At what uniaxial strain along z is the volume per atom of TiAl (P4/mmm) equal to 16.16 Å³, within 0.02 Å³? r2SCAN calculations in the unnamed code give the answer. The available settings are 0, +0.5, +1, +1.5, +2, +2.5 and +3 %, and no others can be run.

Starting at +2.5 % gives 16.47 Å³. The current value is too high. It is known that stretching a crystal usually gives it more volume. This points to +2 %, and the run there gives 16.39 Å³. A linear estimate from the last two runs puts the target near +0.56 %. The closest setting, +0.5 %, gives 16.15 Å³. The result lies within the tolerance, so no further run is needed.